Our question: at what biaxial strain in its plane does the band gap of Sb2TeSe2 (single layer) reach 0.615 eV, within 0.010 eV? We answer it with PBEsol calculations in Quantum ESPRESSO. The structures used here were not relaxed with the same method. They had been relaxed with LDA first. We can only run the calculation at a fixed set of settings. These are -1.6, -0.8, 0, +0.8 and +1.6 %.

The first run is at 0 %. It gives 0.696 eV. The value is above the target. With a single point we cannot yet see the direction. We try +0.8 %. The result is 0.611 eV. That meets the tolerance. No further runs are needed.